Goal: find the pressure at which the mean nearest-neighbour distance of Si5Ge3Sn2 (R3m) is 2.402 Å, give or take 0.001 Å. The calculations are done with LDA in CP2K. The available settings are 0, 0.5, 1 and 2 GPa, and no others can be run.

At 0 GPa, the first calculation gives 2.412 Å. The value so far is too high. Since pressure usually brings the atoms closer together, the next setting to try is 1 GPa, and it gives 2.402 Å. This falls inside the tolerance, so the search is finished.